### Which of the crystals with the cubic Laves structure has the desired lattice parameter a?

One at a time, 10 crystals with the cubic Laves structure are examined with PBEsol in the unnamed plane-wave code to find a crystal whose lattice parameter a comes to 7.499 Å, within 0.060 Å.

As a guide, the following table gives the mean atomic mass of each crystal, already known.

| candidate | mean atomic mass (u) |
|---|---|
| ZrIr2 | 158.55 |
| PbAu2 | 200.38 |
| TiBe2 | 21.96 |
| ZrV2 | 64.37 |
| Mg2Sn | 55.77 |
| ZrZn2 | 73.99 |
| BiAu2 | 200.97 |
| NbCo2 | 70.26 |
| CsBi2 | 183.62 |
| LaRu2 | 113.68 |

In crystals with the cubic Laves structure, as earlier calculations show, a higher mean atomic mass mostly coincides with a larger lattice parameter a. The search takes this tendency as its guide.

1. The first candidate is NbCo2, whose lattice parameter a comes out as 6.646 Å.
2. With the value below the target, ZrIr2 is chosen for its higher mean atomic mass of 158.55 u. Its result is 7.347 Å.
3. The target should lie near a mean atomic mass of 177.69 u, by a straight line through the last two results. CsBi2 has 183.62 u, the nearest value left. The calculation gives 9.627 Å.

After three runs, the search closes without a match. Taken together with the rule that guided it, the results point to a crystal whose mean atomic mass lies between 158.55 u and 183.62 u, yet none of the remaining candidates falls in that range. The nearest result was that of ZrIr2, at 7.347 Å.